The aim is to identify the pressure for which the minimum direct gap of WSe2 (P6_3/mmc) equals 1.56 eV to within 0.01 eV. This is addressed by calculations with Quantum ESPRESSO at the rev-vdW-DF2 level. Runs are possible at 0, 2, 4 and 6 GPa only, and no other settings were considered.

The initial run is performed at 6 GPa and gives 1.64 eV. A value that was too high was obtained at the extreme setting used first, so that only one side of the range was left to be searched. The calculation with 4 GPa gave 1.60 eV. Assuming a linear dependence between the last two points, the target would be reached at about 2.0 GPa. At 2 GPa, the nearest setting available, 1.56 eV is obtained. The result therefore agrees with the target of 1.56 eV within the tolerance, so no further runs were made. In total, three runs were required.

For reference, the full sequence of runs is provided in the table that follows.

| pressure (GPa) | minimum direct gap (eV) |
|---|---|
| 6 | 1.64 |
| 4 | 1.60 |
| 2 | 1.56 |